**Tuning of Zn8SeS7 (P3m1) toward a target volume per atom by means of the strain along [0001] under uniaxial stress**

For Zn8SeS7 (P3m1), the strain along [0001] under uniaxial stress is sought at which a volume per atom of 19.12 Å³ is obtained, with a tolerance of 0.02 Å³. All runs were carried out with LDA in VASP 6.6.1. Runs can be carried out at 0, +1, +2 and +3 % and at no other settings.

The initial run is performed at 0 % and gives 19.02 Å³.

It is known that stretching a crystal usually gives it more volume. With the value so far too low, +2 % was therefore calculated next, giving 19.22 Å³.

The straight line through the two latest values crosses the target at roughly +1.0 %. Accordingly, +1 % is chosen as the nearest available setting, and 19.12 Å³ is obtained.

The target value, 19.12 Å³, is thus reached within the tolerance, and the search was stopped.